Among 14 crystals of three elements, I searched for one whose band gap equals 2.61 eV to within 0.10 eV, using PBE calculations in FLEUR MaX-R8.1, one candidate at a time. The crystal structures had been relaxed with LDA before these calculations. The table below gives the known mean atomic mass for every candidate.

| candidate | structure | mean atomic mass (u) |
|---|---|---|
| HfGeO3 | cubic perovskite | 59.82 |
| AlInAs2 | R3m | 72.91 |
| CdPbS2 | P4/mmm | 95.93 |
| FePd6Si | P4/mmm | 90.31 |
| LiNbO3 | R-3c | 29.57 |
| ScTaO4 | P-4m2 | 48.32 |
| CoNi3Si8 | R-3m | 38.31 |
| GaAlN2 | Pmc2_1 | 31.18 |
| TiNbN2 | C2/m | 42.20 |
| LaYN2 | P4/mmm | 63.96 |
| Al3AsP2 | Imm2 | 36.30 |
| SnPbO3 | cubic perovskite | 74.78 |
| Na2Zn3Te4 | P-43m | 83.61 |
| LaLuN2 | P4/mmm | 85.47 |

To choose among the candidates, I relied on earlier results for crystals of three elements: in these, the band gap is mostly smaller where the mean atomic mass is higher. The first candidate is AlInAs2, whose band gap comes out as 0.72 eV. Since the result falls short of the target, the next candidate has a lower mean atomic mass. I took Al3AsP2 (36.30 u) and obtained 1.44 eV. Because this is too low, I picked LiNbO3 next, with a lower mean atomic mass (29.57 u). The calculation yields 2.68 eV. That is within the tolerance of the target, and I stopped the search at this crystal.